# Finding the strain along [010] under uniaxial stress at which Si2GeN4 (Pm) reaches a wanted volume per atom

Using UPET 0.3.1 with PET-OMAD-S, we search for the strain along [010] under uniaxial stress at which the volume per atom of Si2GeN4 (Pm) equals 11.269 Å³, allowing 0.020 Å³. Runs can be performed at -3, -1.5, 0, +1.5 and +3 %, but not at any intermediate setting.

At 0 %, the first result is 11.080 Å³. Because stretching a crystal usually gives it more volume, a value that is too low points toward +1.5 %. That run gives 11.178 Å³. The last two runs suggest, on a straight line, a setting of about +2.9 %. We use +3 % and get 11.275 Å³. That result meets the target of 11.269 Å³ within the tolerance, and we stop after three runs.

Below is a summary of every run so far, listed in the order they were done.

```
strain (%),volume per atom (Å³)
0,11.080
1.5,11.178
3,11.275
```